Calculations with PBE in the unnamed code were used to find the isotropic strain at which the volume per atom of Si (P6_3/mmc) came to 20.4 Å³, to within 0.1 Å³. Runs were available for -1.06, 0, +0.92 and +2.72 %, and only for these.

The run at +0.92 % came first and yielded 21.0 Å³. The result up to this point was too high, and a stretched lattice has more volume per atom. The search accordingly moved to -1.06 %, where the value was 19.8 Å³. A linear estimate from the last two runs put the target at about -0.07 %. The run was made at 0 %, the closest setting available, and gave 20.4 Å³. At 0 % the value was 20.4 Å³, close enough to 20.4 Å³ to end the search.